Which of 13 crystals of space group P2/m has a mean nearest-neighbour distance of 3.0433 Å, within 0.0400 Å? We calculate the mean nearest-neighbour distance for one candidate at a time with optB86b-vdW in VASP 6.6.1. Each candidate's mean atomic mass is already available. The table lists it.

```
candidate	mean atomic mass (u)
ZrHfCN	73.93
FeCo2Pd	70.03
TaNbMo2	116.44
ZrHfSe4	97.60
ZrTiGe2	71.09
FeCo2Pt	92.20
Si2GeSnO8	31.29
HfPtS4	83.64
TaWMo2	139.17
Ti2NbMoC4	41.58
ZrTiSi2	48.82
Si3GeO8	23.74
Bi4Te4SeS	145.74
```

Earlier results for crystals of space group P2/m suggest a rule. Those with a higher mean atomic mass mostly show a larger mean nearest-neighbour distance, and this steers the choice. The search begins with ZrTiGe2, which gives 2.6690 Å. We need a higher value and therefore a higher mean atomic mass. The next candidate, TaNbMo2 (116.44 u), yields 2.7544 Å. The value is too low. Bi4Te4SeS, with a higher mean atomic mass of 145.74 u, comes next and gives 3.0461 Å. This crystal meets the target of 3.0433 Å, and the search stops here.